Which of 13 crystals of 5 elements has a band gap of 2.144 eV, within 0.200 eV? To answer this, the band gap is calculated for one candidate at a time with HSE06 in VASP. The structures used had previously been relaxed with r2SCAN. The table below gives the known mean atomic mass of each candidate.

\begin{tabular}{lrr}
\hline
candidate & structure & mean atomic mass (u) \\
\hline
Sr2Au2SeSF2 & P4mm & 89.78 \\
Sc4AlGa2BN8 & P1 & 29.32 \\
MgZnSiGeP4 & I-4 & 39.29 \\
CdAg2SnSe2S2 & Aem2 & 83.62 \\
MgCdHg2SeS3 & Pm & 89.13 \\
GaCd2AgSe3S & Cm & 83.92 \\
Li2ZnGeTe2Se2 & P1 & 70.63 \\
TaAlSiGeO8 & I-4m2 & 36.39 \\
ScAlCuAgS4 & I-4 & 46.45 \\
LaAg2SbSe2O2 & P4mm & 83.29 \\
ScAlSnPbO6 & R3 & 49.38 \\
Cs2AsPH4O8 & Pm & 31.48 \\
Ca2Fe2BrClO4 & Cm & 37.12 \\
\hline
\end{tabular}

Earlier results for crystals of 5 elements show that those with a higher mean atomic mass mostly have a smaller band gap. This trend, which holds for crystals of 5 elements, guides the choice of candidates.

1. The first candidate is Cs2AsPH4O8, with a band gap of 6.327 eV.
2. The value is too high. A crystal with a higher mean atomic mass is taken next, MgCdHg2SeS3 (89.13 u), and gives 1.234 eV.
3. A linear estimate based on the last two results puts the required mean atomic mass at about 78.83 u. The nearest candidate left is LaAg2SbSe2O2, with 83.29 u, and the calculation gives 0.596 eV.
4. The result for LaAg2SbSe2O2 moved away from the target, against the rule of thumb, so mean atomic mass is not all that counts. The search continues. Since the result falls short of the target, Li2ZnGeTe2Se2 is chosen next for its lower mean atomic mass of 70.63 u. Its value is 2.210 eV.

This is the crystal sought, as its value is close enough to 2.144 eV.